## Biaxial strain in the (010) plane as a means of setting the mean nearest-neighbour distance of PbZrO3 (Amm2)

The aim is to find the biaxial strain in the (010) plane at which PbZrO3 (Amm2) has a mean nearest-neighbour distance of 2.0777 Å, to within 0.0008 Å. Calculations were carried out with LDA in CP2K. Results can be obtained at -1.6, -0.8, 0, +0.8 and +1.6 %, but not at intermediate or further settings.

At 0 %, the initial calculation yields 2.0710 Å. So far the value is too low. It is known that stretching a crystal usually moves its atoms apart. The search therefore continues with +1.6 %, and the result is 2.0782 Å. This agrees with the target of 2.0777 Å within the tolerance, and the search ends after two runs.